Using MACE with MACE-MPA-0, a series of runs for CoAgPtRu (Pmmm) was made to locate the pressure that gives a lattice parameter c of 3.9606 Å to within 0.0020 Å. At 0, 1.5, 3 and 4.5 GPa, and at no other setting, runs could be performed.

At 0 GPa, the initial value is 3.9706 Å.
Given that pressure usually shortens the lattice parameters, and that the value so far is too high, the next setting is 1.5 GPa. It gives 3.9597 Å.
The result meets the target of 3.9606 Å within the tolerance, which ends the search.